For NbMo (Cmmm), which biaxial strain in the (100) plane gives a mean nearest-neighbour distance of 2.7683 Å, within 0.0030 Å? I find out by running PBEsol calculations in VASP. For this exercise, runs are possible at -1.5, 0, +1.5 and +3 % only.

I start at 0 % and get 2.7520 Å. The value so far is too low. Since stretching a crystal usually moves its atoms apart, I know which side to search on, and I try +3 % next. It gives 2.7872 Å.

A straight line through the last two runs reaches the target at about +1.4 %. The nearest setting available is +1.5 %, and it gives 2.7692 Å. That is close enough to 2.7683 Å, and the search ends.